Tuning the electron affinity of Si2N2O (Cmc2_1) by thickness of a film with (110) faces

For Si2N2O (Cmc2_1) I looked for the thickness of a film with (110) faces that gives an electron affinity of 3.00 eV, accepting a deviation of up to 0.01 eV. The calculations were done with PBEsol in VASP 6.6.1. For this check, calculations are possible at 4.7, 9.4, 14.1 and 18.8 Å only, and I cannot add intermediate settings.

A first calculation at 9.4 Å yields 3.10 eV. That is too high, and one run does not tell me which direction to go, so I tried 14.1 Å next. It gives 3.02 eV. The direction was right, but the step was too short. The next run is at 18.8 Å, with 3.00 eV. The result is within tolerance of the target, so no further runs are needed. Total: three runs.

I list the runs here in the sequence in which I carried them out.

| thickness (Å) | electron affinity (eV) |
|---|---|
| 9.4 | 3.10 |
| 14.1 | 3.02 |
| 18.8 | 3.00 |